We look for a crystal among 8 crystals of space group Cmce that contain oxygen with a maximum zone-centre phonon frequency without LO shift of 582.83 cm⁻¹, to within 10.00 cm⁻¹. Each run covers one candidate, with MACE-MPA-0 in MACE 0.3.16.

For each candidate, the mean nearest-neighbour distance from earlier calculations is listed below.

```json
[
  {"candidate": "LaTeO", "mean nearest-neighbour distance (Å)": 2.569},
  {"candidate": "LaSO", "mean nearest-neighbour distance (Å)": 2.299},
  {"candidate": "Ca2OsO4", "mean nearest-neighbour distance (Å)": 2.075},
  {"candidate": "Ca2IrO4", "mean nearest-neighbour distance (Å)": 2.092},
  {"candidate": "MgHfO3", "mean nearest-neighbour distance (Å)": 2.079},
  {"candidate": "Sr2Tl2CuO6", "mean nearest-neighbour distance (Å)": 2.120},
  {"candidate": "LaSeO", "mean nearest-neighbour distance (Å)": 2.410},
  {"candidate": "Ca2RhO4", "mean nearest-neighbour distance (Å)": 2.094}
]
```

In earlier results for crystals of space group Cmce that contain oxygen, the maximum zone-centre phonon frequency without LO shift is mostly lower where the mean nearest-neighbour distance is larger. This is used to pick candidates. The first candidate is MgHfO3, with a maximum zone-centre phonon frequency without LO shift of 672.15 cm⁻¹. Since the value is too high, we pick Sr2Tl2CuO6, whose mean nearest-neighbour distance is larger at 2.120 Å. The result is 577.29 cm⁻¹. The target of 582.83 cm⁻¹ is met, and the search ends with this crystal.